The candidates are 13 crystals that contain copper. The goal is a density of 9.5 g/cm³, within 0.2 g/cm³. We calculate the density of one candidate after another, with PBEsol in the unnamed code.

The mean atomic mass of each candidate is already known:

| candidate | structure | mean atomic mass (u) |
|---|---|---|
| Cu6GeSn | Pmm2 | 71.58 |
| GaCu7 | Fm-3m | 64.32 |
| Cu2HIO | Pnma | 54.20 |
| Sr2ZnCu2S2O2 | I4/mmm | 51.54 |
| CuSn | NiAs type | 91.13 |
| In2CuAgPd4 | Pm | 103.34 |
| TiCuAgRu | I-4m2 | 80.09 |
| Al5Ni2Cu3 | Cm | 44.29 |
| AlCd2Cu5 | I4/mmm | 71.19 |
| NaCu7O4 | C2/m | 44.32 |
| TiCoCu2 | P4mm | 58.47 |
| CuSn3 | P4/mmm | 104.92 |
| BaCu2O2 | I4_1/amd | 59.28 |

Earlier results for crystals that contain copper help here. In these, the density is mostly higher when the mean atomic mass is higher.

The calculation for Cu6GeSn comes first. It gives a density of 9.1 g/cm³. That is too low. So a crystal with a higher mean atomic mass is next: TiCuAgRu, with 80.09 u. It gives 9.5 g/cm³. This crystal matches the target. The search ends.